Runs with PBE+D3 in CP2K are used to determine the pressure at which Te3O4 (Pmmm) has a density of 5.21 g/cm³, within 0.04 g/cm³. Calculations are available only at 0, 2, 4, 6 and 8 GPa.

A first run at 0 GPa yields 4.65 g/cm³. At this stage the result is too low. It is known that pressure raises the density, so the search moved to 4 GPa, which gave 5.07 g/cm³. On a linear estimate from the two latest runs, the target lies near 5.3 GPa. The nearest setting is 6 GPa, giving 5.23 g/cm³. As this is within the tolerance around the target, the search ends.